Among 10 elemental crystals, one with a transverse speed of sound of 2.72 km/s, within 0.10 km/s, is sought. The transverse speed of sound is obtained with PW91 in VASP 6.6.1, one candidate per run. The following values of the mean nearest-neighbour distance come from earlier calculations on the candidates.

```
candidate  structure  mean nearest-neighbour distance (Å)
Pt               fcc                                 2.81
Si            I4/mmm                                 2.36
Ge          P4_32_12                                 2.53
Al               fcc                                 2.86
Mo               bcc                                 2.74
W                bcc                                 2.76
Si          P6_3/mmc                                 2.36
Ba               bcc                                 4.33
Au               fcc                                 2.95
Ge           diamond                                 2.50
```

The candidates are elemental crystals. For such elemental crystals, earlier results link a larger mean nearest-neighbour distance with a lower transverse speed of sound in most cases. The choice relies on this link. The search starts with Mo, which gives 3.39 km/s. Since the value is above the target, a crystal with a larger mean nearest-neighbour distance is chosen next. This is Au (2.95 Å), which gives 0.98 km/s. Joining the two most recent results by a straight line indicates a mean nearest-neighbour distance of about 2.80 Å. Among those left, Pt (2.81 Å) lies nearest and gives 1.61 km/s. The value falls short of the target, so the search moves to a smaller mean nearest-neighbour distance. W, at 2.76 Å, gives 2.76 km/s. With this result the target of 2.72 km/s is met, and the search stops after four runs.